Among 11 crystals of space group P-6m2 that contain nitrogen, the one with a formation energy of -1.14 eV/atom is to be found, to within 0.06 eV/atom. The candidates are calculated one at a time in VASP with r2SCAN.

The mean nearest-neighbour distance of each candidate is known from earlier calculations and is listed in the following table.

```
candidate  mean nearest-neighbour distance (Å)
V5MoN6                                  2.0691
Zr5Hf3N8                                2.2742
GaIn5N6                                 2.1400
HfW5N6                                  2.1672
TiWN2                                   2.1446
La2HfS2N2                               2.4885
Ta2MoCN2                                2.1970
TaNb4N5                                 2.2279
Nb5MoN6                                 2.2149
Ta5MoN6                                 2.2184
Zr4AlInN2                               2.4649
```

Among crystals of space group P-6m2 that contain nitrogen, a larger mean nearest-neighbour distance has mostly been found together with a lower formation energy in earlier results. The search is guided by this rule. To begin with, the formation energy of TiWN2 is calculated. It is -0.98 eV/atom. The value is too high. The next candidate is therefore HfW5N6, whose mean nearest-neighbour distance of 2.1672 Å is larger, and -0.28 eV/atom is found for it. For HfW5N6, the result moved away from the target rather than towards it. It can be seen that mean nearest-neighbour distance is not the only thing that matters. The search is therefore carried on. A larger mean nearest-neighbour distance should bring the value down, so Zr5Hf3N8 is chosen, with 2.2742 Å. Its result is -1.96 eV/atom. From the last two results, a straight line suggests a mean nearest-neighbour distance of about 2.2220 Å. The candidate closest to this is Ta5MoN6, with 2.2184 Å, and a value of -1.18 eV/atom is found. This result lies within the tolerance, and the search among the crystals is stopped here after four runs.